# Finding the strain along [010] under uniaxial stress that sets the density of GaIn2N3 (Pm)

The goal is a density of 6.717 g/cm³ for GaIn2N3 (Pm), within 0.006 g/cm³. We vary the strain along [010] under uniaxial stress and calculate with PBEsol in VASP 6.6.1. Calculations are available only at -2.4, -1.2, 0, +1.2 and +2.4 %.

The search begins at +1.2 %, with a result of 6.698 g/cm³. The current result is too low. It is known that stretching a crystal usually lowers its density. The search therefore moves to -1.2 %, which gives 6.764 g/cm³. Drawing a straight line through the last two results points to about +0.5 %. At the nearest setting, 0 %, the result is 6.729 g/cm³. Between the neighbouring settings 0 % and +1.2 %, the result passes through the target of 6.717 g/cm³. Neither setting is within the tolerance. The nearest result is 6.729 g/cm³ at 0 %. By linear interpolation, the target would be reached at about +0.5 %.